Which of the crystals of four elements has the wanted band gap

Out of 13 crystals of four elements, we want the one with a band gap of 1.72 eV, within 0.10 eV. Calculations use PBEsol in GPAW 26.7.0 and treat one candidate at a time. We did not relax the structures again, since they had already been relaxed with r2SCAN. The table lists the mean atomic mass of the candidates, which is known in advance.

```
candidate    structure  mean atomic mass (u)
NaLaZr2O6        I-42m                  44.0
CuAu3Sn2Sb2         P2                 141.9
TaNbCN          P4/mmm                  75.0
AlGa5As2P4        P3m1                  54.1
CdHgTeSe          P3m1                 129.9
GaIn2Sb2As        Imm2                 103.0
CuBSeS             P-4                  46.3
ZnBeCdSe3         P3m1                  70.6
HfSi2SnO8         Imm2                  40.1
AlGa2In2P5       I-4m2                  55.1
Al2Ga4As5P          P1                  61.5
WMoSi3Ge          Amm2                  72.8
Al2Ga4AsP5          P1                  46.9
```

Among crystals of four elements, a higher mean atomic mass has so far mostly gone with a smaller band gap. This guides the choice of the next candidate.

For AlGa2In2P5, the first crystal we calculate, the band gap is 1.33 eV. With the value too low, the next choice is NaLaZr2O6, which has a lower mean atomic mass of 44.0 u and gives 3.64 eV. A linear estimate from the last two points suggests a mean atomic mass near 53.2 u. The closest remaining candidate is AlGa5As2P4, at 54.1 u, which gives 0.44 eV. From the last two results, a linear estimate gives a mean atomic mass of about 50.1 u. Among the crystals not yet calculated, Al2Ga4AsP5 is closest with 46.9 u. Its result is 1.49 eV. Drawing a straight line through the last two results, we expect the target at a mean atomic mass of roughly 45.3 u. We take CuBSeS (46.3 u) and obtain 1.70 eV. The search ends here, since this is the crystal we wanted.